Calculations with r2SCANh, performed in VASP, were used to establish at which share of P replaced by As the band gap of InP (zinc blende) came to 0.80 eV within a tolerance of 0.05 eV. These calculations were performed on structures relaxed in advance with PBE. No settings other than 0, 25, 50, 75 and 100 % could be used for the runs.

Starting at 0 %, the calculation gave a value of 1.35 eV.

Because the opening run sat at an extreme of the range and its result exceeded the target, the search continued from the one side left open. Setting 25 % was tried next and yielded 1.06 eV.

A straight line through the last two results reached the target at about 47 %. The nearest available setting was 50 %, which gave 0.77 eV.

The value was within the tolerance, so the search concluded after three runs.